# Adjustment of biaxial strain in the (0001) plane to reach a target strain normal to the plane in MgSiO3 (R3c)

The question considered here is the biaxial strain in the (0001) plane at which MgSiO3 (R3c) attains a strain normal to the plane of −0.842 %, with a tolerance of 0.100 %. Calculations with MACE-MPA-0, carried out in MACE, are used to answer it. Calculations are available only at -2.4, -1.2, +1.2 and +2.4 %.

A first calculation at +1.2 % yields −0.627 %.

A crystal that is stretched in a plane usually gets thinner across it, as is known. As the value so far is too high, the search continues with +2.4 %, which produces −1.202 %. Between the neighbouring settings +1.2 % and +2.4 % the result passes through −0.842 %, but neither setting gives a value within the tolerance. The closest result, −0.627 %, belongs to +1.2 %. A linear estimate places the target at about +1.6 %.